**Formation energy of YTaW4 (F-43m) as a function of share of W replaced by Mo**

For YTaW4 (F-43m), the share of W replaced by Mo is varied until the formation energy is within 0.0006 eV/atom of 0.1018 eV/atom. The runs use PBEsol in GPAW. Results can be obtained for 0, 25, 50, 75 and 100 %, and for no setting in between or beyond.

The initial run is at 100 %. It gives 0.0868 eV/atom.

Starting from an extreme setting gave a value that is too low. That leaves settings on one side only, and the next run, with 50 %, gives 0.0980 eV/atom.

From a straight line through the two latest points, the target lies at about 33 %. At 25 %, the nearest setting, the result is 0.1014 eV/atom.

With 0.1014 eV/atom at 25 %, the target is reached. In total, three runs were needed.